### Worked exercise: setting the minimum direct gap of NaTaO3 (cubic perovskite) through the biaxial strain in the (001) plane

Using PBE in Elk, we searched for the biaxial strain in the (001) plane at which the minimum direct gap of NaTaO3 (cubic perovskite) equalled 3.028 eV within 0.007 eV. We took the crystal structures as previously relaxed with LDA. Only 0, +1, +2 and +3 % were open to calculation, so the answer had to be chosen from among these values.

The first run, at 0 %, gave 3.124 eV.

With the first run at the end of the available range and its result too high, every remaining candidate lay on one side. We took +1 % next and obtained 3.078 eV.

The linear estimate from the last two runs was about +2.1 %. The closest setting available was +2 %, and it gave 3.030 eV.

This was within the tolerance of the target, and the search ended after three runs.